This search finds the thickness of a film with (001) faces for which NbS2 (I4_1/amd) reaches a work function of 4.98 eV, with a tolerance of 0.01 eV. Runs use RPBE in GPAW. All structures had been relaxed with PBEsol before these calculations. Only the following settings are available for runs: 4.8, 7.2, 9.5 and 11.9 Å.

Starting at 7.2 Å gives 4.90 eV. The result falls short of the target. A second run at 9.5 Å, to find the direction, gives 4.93 eV. Continuing in the same direction to 11.9 Å gives 4.98 eV. This is close enough to 4.98 eV. The search is complete.